The search ran over 10 crystals of space group P6_3/mmc, looking for a density of 2.0 g/cm³ within 0.1 g/cm³. Candidates were calculated one after another with PBE in CP2K 2026.2. For every candidate the mean atomic mass was on hand from the start, listed in the table below.

```json
[
  {"candidate": "LiS", "mean atomic mass (u)": 19.50},
  {"candidate": "Ti2CdC", "mean atomic mass (u)": 55.04},
  {"candidate": "InGe2N", "mean atomic mass (u)": 68.52},
  {"candidate": "LaCrGe3", "mean atomic mass (u)": 81.76},
  {"candidate": "Ti2InN", "mean atomic mass (u)": 56.14},
  {"candidate": "Zr2AlN", "mean atomic mass (u)": 55.86},
  {"candidate": "Ta3C2", "mean atomic mass (u)": 113.37},
  {"candidate": "La2Sn", "mean atomic mass (u)": 132.18},
  {"candidate": "Nb2SnC", "mean atomic mass (u)": 79.13},
  {"candidate": "MgCu2Si", "mean atomic mass (u)": 44.87}
]
```

Among crystals of space group P6_3/mmc, earlier results showed a higher mean atomic mass mostly going with a higher density, and that guided which candidate we picked.

Our first calculation was for Ti2CdC and gave a density of 6.0 g/cm³. Since the result was above the target, we moved to a lower mean atomic mass and took LiS (19.50 u), which gave 2.0 g/cm³. This was the crystal we wanted, so we stopped there.